### Screening crystals that contain nitrogen by longitudinal speed of sound

I look among 10 crystals that contain nitrogen for one with a longitudinal speed of sound of 8.9 km/s within 0.2 km/s, calculating each candidate in turn with PET-OMAD-S+D3(BJ) in UPET 0.3.1. Earlier calculations provide the volume per atom for each candidate, as follows.

\begin{tabular}{lr}
\hline
candidate & volume per atom (Å³) \\
\hline
LiAlSi2N4 (I-4) & 9.5 \\
Sc5AlN6 (C2/m) & 10.4 \\
Sc2AlGa2N5 (R3m) & 9.7 \\
YGaN2 (Pmc2\_1) & 13.9 \\
Zn2SiSnN4 (Pc) & 11.5 \\
Zr2SiN4 (I-42d) & 12.2 \\
YSc4N5 (Immm) & 11.5 \\
Hf2SiN4 (I-42d) & 11.9 \\
YInN2 (I4\_1/amd) & 13.2 \\
AlB5P3N3 (Cm) & 11.7 \\
\hline
\end{tabular}

My choice was guided by earlier results for crystals that contain nitrogen. In these, a larger volume per atom mostly comes with a lower longitudinal speed of sound.

Zr2SiN4 comes first, and its longitudinal speed of sound is 7.5 km/s.

The last result falls short, so I turn to Zn2SiSnN4, whose volume per atom of 11.5 Å³ is smaller. This gives 6.9 km/s.

Contrary to the rule of thumb, Zn2SiSnN4 took the value further from the target. The volume per atom clearly does not decide everything, and I go on. Since the value is below the target, I choose Sc2AlGa2N5, whose volume per atom is smaller at 9.7 Å³. Its result is 8.8 km/s.

With this result, the search is complete. This is the crystal I was after.